# Selecting among crystals that contain sulfur by elastic constant C12

Among 12 crystals that contain sulfur, we look for one with an elastic constant C12 of 25.99 GPa, to within 0.90 GPa. Candidates are calculated one after another with rVV10 in the unnamed plane-wave code. Previous calculations supply the volume per atom for all candidates. They are collected in the following table.

| candidate | structure | volume per atom (Å³) |
|---|---|---|
| Bi2Sb2S3 | R-3m | 28.494 |
| Sc2Ge2S5 | P-3m1 | 21.401 |
| ZrTiSe2S2 | P3m1 | 22.877 |
| Ga2CoS4 | P-3m1 | 19.681 |
| GeS | R3m | 21.862 |
| ZrSnSeS3 | P3m1 | 24.259 |
| VSbS4 | P-6m2 | 20.875 |
| Pt3SnS8 | P-3m1 | 20.206 |
| TiSnSeS3 | P3m1 | 22.658 |
| HfSnSeS3 | P3m1 | 24.098 |
| Al4TeSeS2 | P3m1 | 25.390 |
| TaNbS4 | P-6m2 | 19.786 |

Among crystals that contain sulfur, a larger volume per atom mostly goes with a lower elastic constant C12, as earlier results show. The search uses this to pick candidates. The first candidate is GeS, with an elastic constant C12 of 31.93 GPa. Above the target: the next choice is ZrTiSe2S2, with a larger volume per atom of 22.877 Å³, giving 26.02 GPa. The match is within the tolerance, so the search over crystals is complete.